Target: a transverse speed of sound of 6.66 km/s, within 0.06 km/s. Candidates: 11 crystals that contain magnesium. Method: PET-OMat-S in UPET 0.3.1, one calculation at a time.

The table gives the mean atomic mass, known for all candidates.

```
candidate,structure,mean atomic mass (u)
MgCd7Se8,P3m1,90.2
Mg4CdS5,P3m1,37.0
Mg7Cd,P-6m2,35.3
LiMgSb,half-Heusler,51.0
Mg3HgSe2S2,Cm,61.9
MgZnSe2,Pmc2_1,61.9
Mg2MnB6,C2/m,18.7
Mg3Cu3As4,P-43m,56.3
MgCdTe2,P3m1,98.0
LiY2MgNi,Cmmm,53.5
K2MgCrF6,I4/mmm,26.8
```

Earlier results for crystals that contain magnesium show a trend. Those with a higher mean atomic mass mostly have a lower transverse speed of sound. This guides the choice.

The first candidate is MgCdTe2. Its transverse speed of sound comes out at 1.66 km/s. Too low. Next comes a crystal with a lower mean atomic mass, Mg2MnB6 (18.7 u). Result: 6.63 km/s. The result is within the tolerance. The search ends with this crystal.